# On the biaxial strain in the (0001) plane required for a given strain normal to the plane of MgZnSe2 (P3m1)

For MgZnSe2 (P3m1), the biaxial strain in the (0001) plane is sought at which the strain normal to the plane comes to -0.6 %, within 0.1 %. Each run is a calculation with PBEsol in Quantum ESPRESSO 7.5. The set of settings at which calculations were possible is limited to -1.6, -0.8, +0.8 and +1.6 %.

The starting point is -0.8 %, for which the calculation returns 0.6 %.

Given that the present result is too high, and given that a crystal that is stretched in a plane usually gets thinner across it, the appropriate next setting is +0.8 %. It gives -0.6 %. The result is therefore within the tolerance, and the search concludes.